**Target density for Li3PO4 (Pnma): search over biaxial strain in the (001) plane**

Calculations with MACE-MPA-0 in MACE are used to determine the biaxial strain in the (001) plane at which the density of Li3PO4 (Pnma) equals 2.356 g/cm³, within 0.005 g/cm³. Calculations are available only at the following settings: -3, -2, -1 and 0 %.

A first calculation at 0 % gives 2.327 g/cm³. It is known that stretching a crystal usually lowers its density. As the value was too low, the search moved to -2 %, and the result was 2.388 g/cm³. The linear estimate from the last two runs is about -1.0 %. The run is made at -1 %, the nearest available setting, and gives 2.357 g/cm³. This is within the tolerance, and the search was stopped after three runs.